The goal is a band gap of 3.228 eV, within 0.100 eV. The candidates are 11 crystals that contain gallium. We compute them one by one using HSE06 in VASP. Before these calculations, the crystal structures had been relaxed. The method for that was PBE.

Before any run, we have the mean atomic mass of each candidate. It is listed below.

```json
[
  {"candidate": "LaGaSe3 (R3c)", "mean atomic mass (u)": 89},
  {"candidate": "Li4AlGa2InO8 (C2)", "mean atomic mass (u)": 27},
  {"candidate": "AlGa4N5 (I-4m2)", "mean atomic mass (u)": 38},
  {"candidate": "ScAlGaInN4 (P1)", "mean atomic mass (u)": 39},
  {"candidate": "ScAl2Ga2N5 (P1)", "mean atomic mass (u)": 31},
  {"candidate": "AlGaSbN (Pmm2)", "mean atomic mass (u)": 58},
  {"candidate": "AlGaIn2Sb2As2 (Pm)", "mean atomic mass (u)": 90},
  {"candidate": "LiGaTe2 (R3m)", "mean atomic mass (u)": 83},
  {"candidate": "GaInO3 (R-3)", "mean atomic mass (u)": 47},
  {"candidate": "Ga2SbAs (P3m1)", "mean atomic mass (u)": 84},
  {"candidate": "GaAgSeS (Cc)", "mean atomic mass (u)": 72}
]
```

Among crystals that contain gallium, earlier results link the two properties. A higher mean atomic mass mostly comes with a smaller band gap. That guides the next choice.

The search begins with AlGaIn2Sb2As2. Its band gap is 0.447 eV. The result is too low, so the next mean atomic mass should be lower. GaInO3 has 47 u. It gives 3.119 eV. The last two results define a straight line. That line reaches the target near a mean atomic mass of 45 u. So we take ScAlGaInN4, at 39 u, and get 2.917 eV. That is a step back. ScAlGaInN4 moved away from the target, against the trend. So the mean atomic mass alone does not decide it. We fell short. So we pick ScAl2Ga2N5, which has a lower mean atomic mass of 31 u. The result is 3.221 eV. This is close enough to 3.228 eV. So this crystal is the one we wanted.